Tuning of the volume per atom of PbSb2O6 (P-31m) by biaxial strain in the (0001) plane

Sought is the biaxial strain in the (0001) plane at which PbSb2O6 (P-31m) has a volume per atom of 14.82 Å³, within 0.02 Å³. Calculations with PBEsol in VASP are used. The settings available for runs are limited to -1, 0, +1 and +2 %.

Starting at +2 %, the result is 14.93 Å³. It is known that stretching a crystal usually gives it more volume. With the current value too high, 0 % was therefore chosen next, and 14.69 Å³ was obtained. Linear estimation from the last two runs gives about +1.1 %. The run is made at +1 %, the closest available, with the result 14.81 Å³. The target of 14.82 Å³ is thus met within the tolerance, and the search is concluded after three runs.